Search for a target band gap among crystals of space group Pm that contain nitrogen

Which of 10 crystals of space group Pm that contain nitrogen has a band gap of 2.700 eV, within 0.070 eV? To answer this, the band gap is computed for each candidate in turn, with PBEsol in CP2K. Before these calculations, the structures had been relaxed with r2SCAN. The candidates and their known mean atomic mass are listed below.

```
candidate	mean atomic mass (u)
ZnAl2SnN4	36.8
ScAlGa2N4	33.4
Ge5SnN8	42.4
TaNbW2C2N2	86.7
ZnIn2SnN4	58.7
ZnGa2SnN4	47.4
Ta2WCN2	97.6
TaNbN2	75.5
Ta7NbC2N2	117.6
Sc2ZnSnN4	41.3
```

Earlier results for crystals of space group Pm that contain nitrogen show that a higher mean atomic mass mostly goes with a smaller band gap. This tendency guided the choice of candidates. The first calculation, for Ta7NbC2N2, yields a band gap of 0.000 eV. This result is too low, so a crystal with a lower mean atomic mass is taken next: ZnAl2SnN4, with 36.8 u. It gives 0.946 eV. The value falls short of the target. The next candidate therefore has a lower mean atomic mass: ScAlGa2N4, at 33.4 u, which gives 2.662 eV. As the result lies within the tolerance, the search ended with this crystal.